At which biaxial strain in the (001) plane does the density of GaN (rock salt) come to 7.615 g/cm³, within a tolerance of 0.020 g/cm³? To answer this, a series of LDA calculations was run in CP2K. Calculations are available only at -4.5, -3, -1.5 and 0 %, so the answer can be given only in terms of these settings.

Starting at 0 %, the first run returns 7.488 g/cm³.

The value obtained so far is too low, and since stretching a crystal usually lowers its density, the next run was placed at −3 %, which gave 7.724 g/cm³.

A straight line through the last two runs reaches the target at about −1.6 %. The nearest available setting is −1.5 %, which gives 7.607 g/cm³.

The result is thus within the tolerance, which concludes the search after three runs.

All of the calculations mentioned in this section are gathered in the following table, which preserves the order in which they were made.

```
strain (%)	density (g/cm³)
0	7.488
-3	7.724
-1.5	7.607
```